### Finding the strain along [110] under uniaxial stress that gives Al2SbP (P-4m2) a chosen volume per atom

Using PBEsol in VASP, we vary the strain along [110] under uniaxial stress for Al2SbP (P-4m2) until its volume per atom comes to 24.46 Å³, within 0.01 Å³. Keep in mind that runs can be done only at -1.2, 0, +1.2 and +2.4 %.

We start at +2.4 % and obtain 24.75 Å³. The value so far is too high. Since stretching a crystal usually gives it more volume, the next run uses +1.2 %, which gives 24.65 Å³. From the last two runs, a linear estimate places the target at about −1.1 %. At −1.2 %, the nearest available setting, we obtain 24.46 Å³. That meets the target: at −1.2 %, the result is 24.46 Å³, after three runs in all.